**The Debye temperature of crystals of space group I-4m2 compared with a target value**

Which of 11 crystals of space group I-4m2 has a Debye temperature of 741.2 K, within 10.0 K? The Debye temperature is calculated with MACE-MPA-0 in MACE, one candidate at a time. Previous calculations provide the volume per atom of each candidate. They are listed in the table below.

| candidate | volume per atom (Å³) |
|---|---|
| ZrHfTiSiO8 | 11.9 |
| ZrCoNiSi2 | 13.6 |
| TaFeO4 | 12.9 |
| Cd3Te2S | 32.9 |
| TiSiO4 | 10.3 |
| YNbSiGeO8 | 12.0 |
| ZrNbGe2O8 | 11.9 |
| AlGa2Sb3 | 29.8 |
| In5As4P | 29.1 |
| Si2Sn | 25.0 |
| Ga2CuPS2 | 19.9 |

For crystals of space group I-4m2, previous results suggest a simple guide: where the volume per atom is larger, the Debye temperature is mostly lower. The candidates are picked with this in mind.

1. The search starts with Cd3Te2S, which gives 165.5 K.
2. That is too low, so the next candidate has a smaller volume per atom: TiSiO4, with 10.3 Å³. It gives 740.6 K.

With this result the search is complete, and this is the crystal that was looked for.